Let's find which of 9 crystals of space group Cm that contain selenium reaches a formation energy of -0.3306 eV/atom, within 0.0300 eV/atom. The formation energy of each candidate comes from r2SCAN+D3(BJ) in the unnamed plane-wave code, one at a time. We start with the mean atomic mass, which is known for all of them.

| candidate | mean atomic mass (u) |
|---|---|
| Ga3In3TeSe5 | 89.67 |
| Nb3ReSe8 | 91.39 |
| Hf2TeSe3 | 120.25 |
| Sn4Se7S | 88.31 |
| ZrHfSn4Se4S8 | 73.16 |
| Ga4TeSe2S | 74.56 |
| BiSbTeSe2 | 123.26 |
| Bi3SbTe3Se3 | 136.84 |
| WMo2Te3Se3 | 110.61 |

Among crystals of space group Cm that contain selenium, a higher mean atomic mass has mostly gone with a higher formation energy in earlier results, so we can use the mean atomic mass as a guide. We start with ZrHfSn4Se4S8, and its formation energy comes out at -0.9416 eV/atom. Since that's too low, we look for a higher mean atomic mass. For WMo2Te3Se3 the mean atomic mass is 110.61 u, and the result is -0.4430 eV/atom. A straight line through the last two results puts the target at a mean atomic mass of about 119.05 u. Of the crystals left, Hf2TeSe3 comes nearest with 120.25 u, and it gives -1.4036 eV/atom. The rule of thumb doesn't hold for Hf2TeSe3: the result got further from the target, so other things matter besides the mean atomic mass. We're under the target, so the next candidate should have a higher mean atomic mass. Bi3SbTe3Se3 has 136.84 u, and it comes out at -0.3074 eV/atom. Since the result is within the tolerance of the target value, this is the crystal we wanted.